## Screening maximum zone-centre phonon frequencies without LO shift of crystals with the zinc-blende structure

The aim is a maximum zone-centre phonon frequency without LO shift of 234.2 cm⁻¹, within 20.0 cm⁻¹, among 11 crystals with the zinc-blende structure. Each candidate gets its own PET-OMAD-S calculation in UPET 0.3.1. Bulk moduli for each candidate, from earlier calculations:

```
candidate,bulk modulus (GPa)
BaO,50.0
BAs,133.7
LiI,14.6
BeSe,75.8
InP,63.4
MgTe,40.3
CdS,60.0
AlN,193.9
BSb,99.1
SiSn,56.3
ZnO,142.9
```

Previous data on crystals with the zinc-blende structure link a higher bulk modulus to a higher maximum zone-centre phonon frequency without LO shift in most cases, and that steers which candidate comes next. For BaO, the first candidate, the calculated maximum zone-centre phonon frequency without LO shift is 267.9 cm⁻¹. Too high. Next is MgTe, which has a lower bulk modulus (40.3 GPa), giving 235.9 cm⁻¹. Close enough to 234.2 cm⁻¹. This crystal is the one, found after two runs.